Calculations with SCAN in VASP are used to determine the share of Br replaced by I at which CsPbBr3 (cubic perovskite) has a volume per atom of 49.20 Å³, to within 0.30 Å³. It should be kept in mind that the calculations were restricted to 0, 16.7, 66.7, 83.3 and 100 %.

The first run, at 0 %, gives 41.09 Å³. With the extreme setting already giving too low a value, the search can only proceed in one direction. The next run therefore uses 66.7 %, and the value it gives is 46.99 Å³. The last step went in the right direction but not far enough, so the next run goes further, to 100 %. It gives 50.12 Å³. Fitting a straight line to the last two results gives an estimate of about 90 %. The nearest available choice is 83.3 %, where the calculation returns 48.54 Å³. The settings 83.3 % and 100 % are neighbours in the available range, and the target of 49.20 Å³ lies between their results, yet neither result falls within the tolerance. The closest is 83.3 %, with 48.54 Å³. A straight line between the two results would reach the target at about 90 %.